A search for a given density of states near the Fermi level among films with (010) faces that contain silicon

Using GPAW with PBEsol, candidates from 12 films with (010) faces that contain silicon are calculated one by one until the density of states near the Fermi level matches 0.51 states/eV per atom within 0.02 states/eV per atom. Earlier calculations give the mean nearest-neighbour distance of each candidate, listed in the table below.

```
candidate,crystal structure,film,mean nearest-neighbour distance (Å)
W2MoSi4Ge2(010),C2/m,9.1 Å,2.54
Si3Ge3PbC(010),Cm,11.5 Å,2.17
WSiGe(010),Pmmn,4.0 Å,2.57
W2MoSi5Ge(010),Cm,4.6 Å,2.51
SiGeC(010),Imm2,6.9 Å,2.00
HfTiSi2(010),P2_1/m,5.5 Å,2.48
PdSi(010),Pnma,5.2 Å,2.39
W2Si3Ge(010),Cmmm,7.9 Å,2.55
Si2GeC(010),Cm,5.1 Å,2.00
Ba3Al2Si2(010),Immm,7.5 Å,2.90
Si5C3(010),Cm,4.8 Å,1.80
TiTaSi4(010),Amm2,5.3 Å,2.49
```

Among films with (010) faces that contain silicon, earlier results show that a larger mean nearest-neighbour distance mostly goes with a higher density of states near the Fermi level. We use this to choose the next candidate.

First, Si3Ge3PbC(010) is calculated, giving 0.30 states/eV per atom. That is too low, so the next candidate should have a larger mean nearest-neighbour distance: PdSi(010), with 2.39 Å. It gives 0.40 states/eV per atom. Taking a straight line through the last two points, the target falls at a mean nearest-neighbour distance of about 2.63 Å. Nearest among the rest is WSiGe(010) at 2.57 Å, giving 1.09 states/eV per atom. Next, a linear estimate from the last two results gives a mean nearest-neighbour distance of about 2.42 Å, so HfTiSi2(010) (2.48 Å) is calculated. It gives 0.52 states/eV per atom. Since the result lies within the tolerance, the search is over and this crystal is the one sought.